Share of Hg replaced by Cd as a control on the density of MgHg2Te3 (I-4m2)

At which share of Hg replaced by Cd would the density of MgHg2Te3 (I-4m2) come to 5.76 g/cm³, within 0.07 g/cm³? We answered this with r2SCAN runs in VASP. The available runs covered 0, 25, 50, 75 and 100 % and no other settings.

The first run, at 100 %, gave 5.04 g/cm³. Because the first run, at an extreme setting, already gave a value that was too low, the search could only move in one direction. 75 % came next and gave 5.38 g/cm³.

A linear estimate from the last two runs put the target near 47 %, so we ran at 50 %, the closest setting available. It gave 5.72 g/cm³. It was within the tolerance, so the search stopped there.